I looked for the biaxial strain in the (0001) plane at which the minimum direct gap of MgZnSe2 (P3m1) reaches 1.41 eV, within 0.01 eV, by calculating it with PBE in VASP. Only 0, +0.8, +1.6 and +2.4 % can be used as settings.

I started at 0 %, which gives 1.55 eV. First run: an extreme setting, and the value is too high. There is nothing further out in that direction, so the search moves the other way. +1.6 % gives 1.41 eV. The value is within the tolerance, so the search was complete after two runs.